Search over biaxial strain in the (11-20) plane for a wanted band gap of Na5BrCl4 (R-3m)

This search looked for the biaxial strain in the (11-20) plane that brought the band gap of Na5BrCl4 (R-3m) to 4.03 eV, with a tolerance of 0.01 eV, using PBEsol in Quantum ESPRESSO. Only the settings -1.2, 0, +1.2 and +2.4 % were available for the runs.

The first run, at 0 %, gave 4.14 eV. The result was too high. With only one point, the direction was unknown, so -1.2 % was tried next, and it gave 4.17 eV. The last step had gone the wrong way, so the next run was made at +2.4 %, on the other side. It gave 3.93 eV. A linear estimate from the last two runs put the target at about +0.9 %, so the next run was made at the nearest available setting, +1.2 %. It gave 4.03 eV. This value was accepted as within the tolerance, which ended the search.